Which biaxial strain in the (001) plane brings the density of Ti2NiPtSi4 (Pm) to 6.46 g/cm³ within 0.01 g/cm³? Runs with MACE-MPA-0 in MACE 0.3.16 answer this. We can only run the calculations at -1.6, -0.8, 0, +0.8 and +1.6 %.

We start at 0 %. The result is 6.51 g/cm³. Because stretching a crystal usually lowers its density, a result that is too high calls for a move toward +0.8 %. That run gives 6.46 g/cm³. That is close enough to 6.46 g/cm³. The search stops after two runs.